## Adjusting biaxial strain in the (11-20) plane to bring CdS (wurtzite) to a target strain normal to the plane

Aim of these runs: find the biaxial strain in the (11-20) plane at which the strain normal to the plane of CdS (wurtzite) comes to -2.814 % within 0.300 %. Method: LDA, program: GPAW 26.7.0. Runs are possible at -2.4, -1.2, +1.2 and +2.4 % only, so I have to work with those points.

At -2.4 % the first run gives 2.937 %. The last result is too high, and a crystal that is stretched in a plane usually gets thinner across it. I therefore chose -1.2 % as the next setting. Result: 1.436 %. Drawing a straight line through the last two results, I expect the target near +2.2 %. I run the closest setting, +2.4 %, and get -2.650 %. This is close enough to -2.814 %, and the search ends.